The task was to find a crystal with a band gap of 1.834 eV, within 0.200 eV, among 14 crystals that contain aluminium. Calculations used MS2 in VASP 6.6.1, one crystal after another. The crystal structures had been relaxed with PBE before these calculations. Each candidate came with a known mean atomic mass, shown below.

| candidate | mean atomic mass (u) |
|---|---|
| Ti3Ta3Al2C4 (P-3m1) | 65.7 |
| AlIn3O6 (R3) | 46.7 |
| AlAg (WC type) | 67.4 |
| Al7BN8 (P3m1) | 19.5 |
| LaAl2BiO6 (I-42m) | 49.8 |
| LaAlO3 (R-3c) | 42.8 |
| Lu4Al3GaO12 (R3) | 52.1 |
| AlGaIn2As4 (Cm) | 78.3 |
| Sc4Al2GaN7 (I4mm) | 28.7 |
| ScAl2As3 (P-6m2) | 53.9 |
| Al5CoAg2 (P-3m1) | 51.2 |
| AlInAsP (Pm) | 61.9 |
| BaAl2PbO6 (R32) | 49.4 |
| AlInO3 (I4/mcm) | 38.0 |

We relied on a trend seen in crystals that contain aluminium. Where the mean atomic mass was higher, the band gap was mostly smaller. The next candidate was picked on that basis.

1. First came ScAl2As3. Its band gap was 0.000 eV.
2. The result was below the target. We chose LaAlO3, whose mean atomic mass was lower at 42.8 u. It gave 4.261 eV.
3. From the last two results, a straight line pointed to a mean atomic mass near 49.1 u. We took BaAl2PbO6, whose mean atomic mass was 49.4 u. It gave 0.000 eV.
4. A straight line through the last two results put the target at a mean atomic mass of about 46.6 u. Of the crystals left, AlIn3O6 came nearest, with 46.7 u. It gave 1.759 eV.

That was within the tolerance, so this crystal was the one sought. No more crystals were tried.